### Screening crystals of space group Pm-3m for a target Young's modulus

The question is which of 13 crystals of space group Pm-3m has a Young's modulus of 186.17 GPa, within 10.00 GPa. The Young's modulus is calculated with PBE in SIESTA 5.4.2, one candidate after the other.

The following table gives the known mean nearest-neighbour distance of the candidates. All values are from earlier calculations.

| candidate | mean nearest-neighbour distance (Å) |
|---|---|
| Ba4Se3S | 3.31 |
| Sc3InN4 | 2.29 |
| Na4Br3F | 2.92 |
| K3AuO | 2.87 |
| Sc3GaC | 2.43 |
| Sc3SnN | 2.42 |
| Mg3GaC | 2.40 |
| Hf4C3N | 2.31 |
| Na4H3F | 2.40 |
| Fe3SnC | 2.08 |
| Sc3InC | 2.47 |
| CsK3Cl4 | 3.30 |
| K4H3Br | 3.09 |

Among crystals of space group Pm-3m, a larger mean nearest-neighbour distance mostly goes with a lower Young's modulus. Earlier results show this, and the search uses it. The search begins with Hf4C3N, which gives 457.15 GPa. Above the target, so we move to a larger mean nearest-neighbour distance. K4H3Br has 3.09 Å and gives 22.20 GPa. The last two results give a linear estimate: a mean nearest-neighbour distance of about 2.80 Å. Of the candidates left, K3AuO is closest, at 2.87 Å. It gives 35.76 GPa. Too low. We pick a candidate with a smaller mean nearest-neighbour distance, Sc3GaC (2.43 Å). The result is 202.17 GPa. A straight line through the last two results points to a mean nearest-neighbour distance of about 2.47 Å. So Sc3InC, with 2.47 Å, is next. This gives 192.17 GPa. This is the crystal the search looked for.